Search over biaxial strain in the (010) plane for a target volume per atom in NaLiC2 (Imm2)

This section follows a search for the biaxial strain in the (010) plane that brings the volume per atom of NaLiC2 (Imm2) to 15.67 Å³, with a tolerance of 0.05 Å³, based on PET-OMAD-S runs in UPET 0.3.1. Runs are available at 0, +1, +2 and +3 % and at no other settings, which means the setting in question can only be one of these.

The search begins at 0 %, where the result is 15.09 Å³. It is known that stretching a crystal usually gives it more volume. With the current value too low, this pointed the search toward +2 %, and the run there gave 15.54 Å³. A straight line through the last two runs reaches the target at about +2.6 %, so the nearest available setting, +3 %, is taken next and gives 15.78 Å³. Although 15.67 Å³ falls between the results of the adjacent settings +2 % and +3 %, neither lies within the tolerance, so the search ends without a match. The best available setting is +3 %, giving 15.78 Å³, and interpolating linearly between the two results gives about +2.5 %.

The table below lists every run described above, in the order in which it was carried out.

```
strain (%)  volume per atom (Å³)
0                          15.09
2                          15.54
3                          15.78
```